**Tuning the strain normal to the plane of CaTiO3 (I4/mcm) by biaxial strain in the (001) plane**

For CaTiO3 (I4/mcm), we look for the biaxial strain in the (001) plane that brings the strain normal to the plane to 0.95 %, allowing a tolerance of 0.20 %. Each run is a calculation with rigid-ion Morse in LAMMPS 22 Jul 2025. We should keep in mind that runs can only be made at the following settings: -2.4, -1.2, +1.2 and +2.4 %.

The first run, at +2.4 %, gives -1.88 %. The value so far is too low. Since a crystal that is stretched in a plane usually gets thinner across it, the next setting should lie on the side this indicates, and so we take +1.2 %, which gives -0.97 %. The straight line through the two most recent results crosses the target close to -1.3 %. So we run at -1.2 %, the nearest setting, and get 1.06 %. This is within the tolerance, and the search is complete after three runs.